I looked for a crystal among 9 crystals that contain iron with a degree of spin polarisation near the Fermi level of 55 % within 1 %, calculating one candidate at a time with r2SCAN in VASP. These values rest on structures relaxed with PBEsol. Below is the mean atomic mass of each candidate, which is already known.

| candidate | structure | mean atomic mass (u) |
|---|---|---|
| FeIr3Sn4 | R3 | 138.42 |
| Fe3NiN | Pm-3m | 48.05 |
| Fe3NiO | Pm-3m | 48.45 |
| FeCoSb4 | P2/m | 100.30 |
| Fe3NiC | Pm-3m | 47.65 |
| Fe3NiP | Pm-3m | 51.44 |
| FeCo | Cmm2 | 57.39 |
| FeMoBiP | P3m1 | 97.94 |
| La2AlFeO6 | R-3 | 45.66 |

Earlier results for crystals that contain iron show that those with a higher mean atomic mass mostly have a lower degree of spin polarisation near the Fermi level. I used this to choose the candidates.

1. For FeCoSb4, the first candidate, the result is 16 %.
2. Below the target. La2AlFeO6 has a lower mean atomic mass, 45.66 u, and gives 56 %.

So this crystal is the one that was wanted, and no further candidates need to be checked.